At which strain along [111] under uniaxial stress does the mean nearest-neighbour distance of Cs2NaCoF6 (Fm-3m) come to 2.2040 Å, within 0.0006 Å? Calculations with PET-OMat-S, run in UPET 0.3.1, are used to settle this. No runs can be made between the listed settings, which are -1.5, -1, -0.5 and 0 %.

At −1 %, the starting point, the result is 2.1996 Å. It is known that stretching a crystal usually moves its atoms apart. With the value so far too low, the workflow continues on the side this indicates and calculates −0.5 %, which yields 2.2027 Å. The direction of the last step was right but its size was too small, so 0 % is tried next and gives 2.2058 Å. No available setting meets the tolerance. The target of 2.2040 Å lies between the results of the neighbouring settings −0.5 % and 0 %, but both miss it by too much. Of the two, −0.5 % comes closest with 2.2027 Å, and linear interpolation places the target at roughly −0.29 %.